The question here is at which biaxial strain in the (0001) plane the mean nearest-neighbour distance of AlBN2 (R3m) comes to 1.637 Å, to within 0.001 Å. Calculations with LDA in VASP 6.6.1 are used to find it. For this question, results are available only for -1.5, 0, +1.5 and +3 %.

Our starting point is 0 %. There the result is 1.644 Å.

The result is too high. Physics helps with the next choice here: stretching a crystal usually moves its atoms apart. Following this, we move to −1.5 %, which gives 1.637 Å.

With this, the target of 1.637 Å is met within the tolerance, and we stop.